Picking a crystal by its density of states near the Fermi level from crystals of space group P-6m2

Which of 10 crystals of space group P-6m2 has a density of states near the Fermi level of 0.918 states/eV per atom, within 0.030 states/eV per atom? We calculate the density of states near the Fermi level for one candidate at a time, with PW91 in GPAW. The structures used here come from an earlier relaxation with PBEsol, a different method. Here are the candidates with their known mean atomic mass:

```
candidate  mean atomic mass (u)
ZrTiN2                    41.78
Ca3TaAs2C                 66.15
CrFeB4                    25.18
HfTiN2                    63.59
HfMoN2                    75.61
ZrWC2                     74.77
MgBC                      15.71
Ba6NaLiN2                 88.19
MnFe3                     55.62
Co3Au3Sn2                125.64
```

Earlier results for crystals of space group P-6m2 show that those with a higher mean atomic mass mostly have a higher density of states near the Fermi level. We use this to guide the choice. We start with Ca3TaAs2C. Its density of states near the Fermi level comes out as 0.553 states/eV per atom. Too low. We pick a crystal with a higher mean atomic mass, Ba6NaLiN2 (88.19 u), and get 0.755 states/eV per atom. The result is below the target, so we move to a higher mean atomic mass. The crystal Co3Au3Sn2, at 125.64 u, gives 1.039 states/eV per atom. After three runs, we stop. The results and the search rule point to a mean atomic mass between 88.19 u and 125.64 u for the wanted crystal. No candidate left untried has a value there. The nearest we found was 1.039 states/eV per atom, for Co3Au3Sn2.